The band gap of crystals that contain potassium and the search for a given value

The question was which of 16 crystals that contain potassium has a band gap of 4.6 eV, within 0.2 eV. The band gap had to be calculated with r2SCAN+rVV10 in VASP 6.6.1 for one candidate at a time. The structures were not relaxed in these calculations but had been relaxed with PBEsol before.

The table below lists the mean atomic mass of each candidate, which was known beforehand:

| candidate | structure | mean atomic mass (u) |
|---|---|---|
| KMgSb | P6_3mc | 61.72 |
| K2LiVS4 | Fddd | 33.04 |
| K2HBrO | P2_1/m | 35.02 |
| KSbO2 | C2/c | 48.21 |
| K2CaC2O6 | R-3m | 21.66 |
| K2BrCl | P4/mmm | 48.39 |
| KLiBi2O6 | R3 | 56.00 |
| KZnSb | P6_3mc | 75.41 |
| CsKY2Cd2N4 | I-42m | 63.07 |
| K2NaN9 | C2/m | 18.94 |
| KNa2N9 | C2/m | 17.60 |
| KO | P-62m | 27.55 |
| KSeCN | Pbcm | 36.02 |
| K2TaNbO6 | P4/mmm | 44.80 |
| K2AlIn | F-43m | 55.00 |
| KAg3Se2 | C2/m | 86.77 |

In earlier results for crystals that contain potassium, the mean atomic masses and band gaps mostly move in opposite directions, a higher mean atomic mass going with a smaller band gap. I used this when choosing among the candidates.

1. I began with KO, whose band gap came out as 2.7 eV.
2. To bring the value up, the next crystal needed a lower mean atomic mass. I took KNa2N9, with 17.60 u, and the result was 4.5 eV.

The search can stop here, as this crystal matches the target value, 4.6 eV.